# Finding a crystal with a set minimum direct gap among crystals of three elements

Which of 11 crystals of three elements had a minimum direct gap of 2.444 eV, within 0.200 eV? We calculated one candidate after another with HSE06@PBE in GPAW. Before these calculations, the crystal structures were relaxed with LDA.

The mean atomic mass was already known for each candidate and is listed below.

```
candidate,structure,mean atomic mass (u)
AlInS3,P6_3/mmc,47.6
Cd2SeS,Pmn2_1,84.0
K2SiF6,Fm-3m,24.5
Mg5CdO6,Cm,27.5
ZnCd3S4,Cm,66.4
Al3Sb2As,Imm2,66.6
GaAlAs2,Pmc2_1,61.6
LiNbO3,R3c,29.6
Na3PS4,P-42_1c,28.5
Ge3SnO8,C2/m,38.7
Rb4BrCl3,Pmmm,66.0
```

Among crystals of three elements, earlier results had shown that the minimum direct gap was mostly smaller where the mean atomic mass was higher. We used this to pick candidates.

The first candidate was Rb4BrCl3, with a minimum direct gap of 6.038 eV. The value exceeded the target, so we moved to a higher mean atomic mass and took Cd2SeS (84.0 u), which gave 1.754 eV. The result was below the target, so Al3Sb2As came next, at a lower mean atomic mass of 66.6 u. It gave 1.693 eV. Al3Sb2As did not follow the rule of thumb, and its result moved away from the target. The mean atomic mass was clearly not all that mattered, and we kept going. To bring the value up, we picked ZnCd3S4, with a lower mean atomic mass of 66.4 u, and obtained 2.292 eV. This was the crystal being looked for, and the search ended there.